Target: a minimum direct gap of 3.01 eV for HfSn3O8 (I-42m), within 0.02 eV. The pressure is varied, and each run is calculated with r2SCAN+rVV10 in VASP 6.6.1. The calculations use structures relaxed with r2SCAN. Results can be obtained for 0, 2.5, 5, 7.5 and 10 GPa, but not for intermediate or other settings.

Starting at 0 GPa, the result is 2.63 eV. With the value of the first run too low at the extreme setting, the search can proceed in one direction only. It continues with 2.5 GPa, giving 2.73 eV.

A straight line through the two latest results meets the target near 9.5 GPa, so 10 GPa is run next. It gives 3.01 eV. This is within tolerance of the target, 3.01 eV, and the search ends after three runs.